Target: a lattice parameter b of 5.3828 Å for Na6CdSn2 (C2/m), within 0.0100 Å, set by pressure. Runs use PET-OMat-S in UPET. Runs can be performed at 0, 2, 4 and 6 GPa and at no other setting.

First run: 0 GPa, with 5.4629 Å.

The current value is too high. It is known that pressure usually shortens the lattice parameters, so the search moves to 2 GPa and obtains 5.3775 Å.

The target 5.3828 Å is met within the tolerance, which ends the search after two runs.

Between the runs, interpolation gives 5.3828 Å at about 1.88 GPa.